Here we search for the pressure that brings the volume per atom of Ba2NbInO6 (P4/mmm) to 13.975 Å³ within 0.020 Å³, using PBEsol in GPAW. Keep in mind that runs are possible only at 0, 1.5, 3 and 4.5 GPa.

We start at 0 GPa and obtain 14.260 Å³. At this point the value is too high. Recall that pressure lowers the volume per atom. Following this, we move to 1.5 GPa, which gives 14.113 Å³. Fitting a straight line through the last two results gives about 2.9 GPa. The next run is at 3 GPa, as close as we can get, and it gives 13.974 Å³. Since this lies within the tolerance, we stop here.

The table below lists every run described above, in the order in which it was made.

| pressure (GPa) | volume per atom (Å³) |
|---|---|
| 0 | 14.260 |
| 1.5 | 14.113 |
| 3 | 13.974 |